At which pressure does the Poisson's ratio of PbSe (rock salt) reach 0.305, within 0.003? This was determined with PBEsol calculations in VASP. Only the settings 0, 2, 4, 6 and 8 GPa were accessible in the calculations.

At 0 GPa, the initial value is 0.263.

At the outermost setting the value already fell short of the target, which leaves settings on one side only. Of these, 4 GPa is run next, with a result of 0.296.

Next, 6 GPa is chosen as the available setting nearest to 5.1 GPa, where a straight line through the last two results meets the target. It gives 0.306.

That is close enough to 0.305, and the search concludes after three runs.